Finding a crystal with a wanted maximum zone-centre phonon frequency without LO shift among crystals of space group Fm-3m that contain fluorine

The aim is to find, among 8 crystals of space group Fm-3m that contain fluorine, a crystal whose maximum zone-centre phonon frequency without LO shift is 563 cm⁻¹ within 6 cm⁻¹. Each candidate is calculated in turn with PBEsol in Quantum ESPRESSO. Each candidate comes with a known mean atomic mass:

```json
[
  {"candidate": "NaTl2RhF6", "mean atomic mass (u)": 64.9},
  {"candidate": "NaSbF6", "mean atomic mass (u)": 32.3},
  {"candidate": "NaNF6", "mean atomic mass (u)": 18.9},
  {"candidate": "Cs2NiF6", "mean atomic mass (u)": 48.7},
  {"candidate": "NaAsF6", "mean atomic mass (u)": 26.5},
  {"candidate": "NaPF6", "mean atomic mass (u)": 21.0},
  {"candidate": "Cs3AlF6", "mean atomic mass (u)": 54.0},
  {"candidate": "Cs2RbInF6", "mean atomic mass (u)": 58.0}
]
```

The choice rests on earlier results for crystals of space group Fm-3m that contain fluorine, in which a higher mean atomic mass mostly comes with a lower maximum zone-centre phonon frequency without LO shift.

The first calculation, for NaAsF6, gives 676 cm⁻¹.

Since the value is too high, Cs2NiF6 follows, with its higher mean atomic mass of 48.7 u. The result is 627 cm⁻¹.

The result is too high. Next is Cs2RbInF6, whose mean atomic mass is higher at 58.0 u, and it gives 492 cm⁻¹.

The last two results, joined by a straight line, suggest a mean atomic mass of about 53.1 u. Among the remaining crystals, Cs3AlF6 at 54.0 u is closest. It gives 559 cm⁻¹.

This crystal is the one that was looked for, so the search ends here.